# Tuning the mean nearest-neighbour distance of ZnSnP2 (I-42d) by share of P replaced by Sb

Runs with r2SCAN in the unnamed code are used to find the share of P replaced by Sb at which ZnSnP2 (I-42d) reaches a mean nearest-neighbour distance of 2.4281 Å. A deviation of up to 0.0070 Å is accepted. The settings available for runs are 0, 25, 50, 75 and 100 %, and no others.

The search begins with a run at 25 %, which gives 2.4497 Å.

This is too high. One run does not show which way to go. A second run at 0 % gives 2.4152 Å. Between 0 % and 25 % the result passes the target of 2.4281 Å. Still, neither setting comes within the tolerance. We report 0 %, with 2.4152 Å, as the closest. The target would be reached at about 9 % on a straight line between them.